Our goal is to find, among 11 crystals that contain silicon, a crystal with a bulk modulus of 78.32 GPa, to within 6.00 GPa. The bulk modulus is calculated with PBE in SIESTA 5.4.2, one candidate at a time.

We start from what earlier calculations tell us about the volume per atom of each candidate:

\begin{tabular}{lrr}
\hline
candidate & structure & volume per atom (Å³) \\
\hline
TiSiC2 & P3m1 & 12.0 \\
TiNbSi2 & P-6m2 & 15.7 \\
Si3C & P3m1 & 15.1 \\
NiIr2Si6 & Immm & 15.0 \\
Si2Bi2O & I4/mmm & 31.2 \\
Ni4Si3Ge & R3 & 12.1 \\
ZrSiO4 & F-43m & 23.9 \\
LaZn3Si2 & P6/mmm & 18.4 \\
Ni3Si & Cu3Au type & 10.8 \\
HfSi2SnO8 & I-4m2 & 11.2 \\
SrSi2 & I4\_1/amd & 23.2 \\
\hline
\end{tabular}

To choose the next candidate, we lean on earlier results for crystals that contain silicon, which show that those with a larger volume per atom mostly have a lower bulk modulus.

First up is Ni4Si3Ge, with a bulk modulus of 161.44 GPa. The result exceeds the target. The next choice, SrSi2, has a larger volume per atom of 23.2 Å³ and gives 51.59 GPa. A straight line through the two latest results crosses the target at a volume per atom of about 20.5 Å³. So we pick LaZn3Si2, with 18.4 Å³, and get 76.02 GPa. That matches the target of 78.32 GPa, and we can stop after three runs.